## Reaching a set volume per atom in NiRuSi2 (P4/mmm) by varying the pressure

I looked for the pressure at which the volume per atom of NiRuSi2 (P4/mmm) hits 11.66 Å³ (tolerance 0.01 Å³), using PBEsol in Quantum ESPRESSO. Runs are only available at 0, 1.5, 3 and 6 GPa.

First run at 1.5 GPa, result 11.58 Å³.

Pressure lowers the volume per atom. With the current value too low, that points to 0 GPa, and the run there gives 11.65 Å³.

This is within the tolerance, and the search is done.